Which share of Sc replaced by Ga gives the target formation energy for Sc3AlO6 (R3)

The question was at which share of Sc replaced by Ga the formation energy of Sc3AlO6 (R3) reached -2.0941 eV/atom, within 0.0600 eV/atom. I answered it with calculations using PBE in VASP 6.6.1. Runs were possible at 0, 33.3, 66.7 and 100 % and at no other settings.

My first run was at 0 %. It gave -3.3590 eV/atom.

The result from the first run, made at an end setting, was too low. Because no setting existed past that end, the search could only continue in one direction, and 66.7 % gave -2.5128 eV/atom.

Drawing a straight line through the last two results put the target at roughly 100 %, so I ran the closest available setting, 100 %. It gave -2.1086 eV/atom.

Since that was close enough to -2.0941 eV/atom, no further runs were needed.